# Finding the right share of Te replaced by Se for the band gap of WMoTe4 (single layer)

You wanted to know what share of Te replaced by Se brings the band gap of WMoTe4 (single layer) to 1.89 eV, give or take 0.02 eV. I ran GLLB-SC calculations in GPAW 26.7.0 to find out. For the geometries, I used structures that had been relaxed with PBEsol beforehand. Bear in mind that the only settings available for runs are 0, 37.5, 50, 75 and 100 %.

I started at 100 %, which gave 2.15 eV. The first run used a setting at one end of the range, and its result was too high. That leaves only the settings on one side, so I tried 50 % next, which gave 1.90 eV. That falls within the tolerance, so no further runs were needed.